Which of 14 crystals of space group P3m1 has a minimum optical phonon frequency of 102 cm⁻¹, within 5 cm⁻¹? The minimum optical phonon frequency is calculated with PET-OMat-S in UPET 0.3.1, one candidate at a time.

From previous calculations, the bulk modulus of each candidate is as follows.

| candidate | bulk modulus (GPa) |
|---|---|
| SiC2 | 244.9 |
| ZrTaC | 166.5 |
| Ge2SnTe2Se | 29.5 |
| ZrNbCN | 244.3 |
| HfTaVC3 | 266.7 |
| Mg2ZnCdSe4 | 46.6 |
| Zn5CoO6 | 128.8 |
| AuPdSn2 | 78.8 |
| AlIn2BAs4 | 60.8 |
| Ge4SnC3 | 91.4 |
| Cd2Hg6Se3S5 | 46.5 |
| YAlInN3 | 170.6 |
| YSc3In4N8 | 120.2 |
| Mg3CdO4 | 105.5 |

Past results for crystals of space group P3m1: where the bulk modulus is higher, the minimum optical phonon frequency is mostly higher too. Choosing candidates on that basis.

Started with Mg2ZnCdSe4. Its minimum optical phonon frequency comes out at 32 cm⁻¹. The value is too low, so the next pick has a higher bulk modulus. Zn5CoO6, with 128.8 GPa, gives 50 cm⁻¹. Too low, so next a crystal with a higher bulk modulus: YAlInN3 (bulk modulus 170.6 GPa), which gives 103 cm⁻¹. Match found: this is the crystal that was looked for. Search closed.